TiNbMo2 (Imm2): choosing the biaxial strain in the (001) plane to obtain a given Fermi velocity

For TiNbMo2 (Imm2), the aim is a Fermi velocity of 4.041 ×10⁵ m/s, within 0.020 ×10⁵ m/s, and the quantity to be varied is the biaxial strain in the (001) plane. The calculations were carried out at the PBEsol level in VASP 6.6.1. Calculations are, however, available only at 0, +0.8, +1.6 and +2.4 %, so the answer must be drawn from these settings alone.

We begin at 0 %, which gives 4.384 ×10⁵ m/s. +1.6 % is taken next, because the first run, made at the outermost setting, returned a value that was too high and so left only one direction open. The value at +1.6 % is 4.091 ×10⁵ m/s. Continuing in the same direction to +2.4 %, one obtains 4.048 ×10⁵ m/s. With the target met to within the tolerance, nothing further is required.

All the runs discussed in this section are collected below, in order of execution.

\begin{tabular}{lr}
\hline
strain (\%) & mean Fermi velocity (×10⁵ m/s) \\
\hline
0 & 4.384 \\
1.6 & 4.091 \\
2.4 & 4.048 \\
\hline
\end{tabular}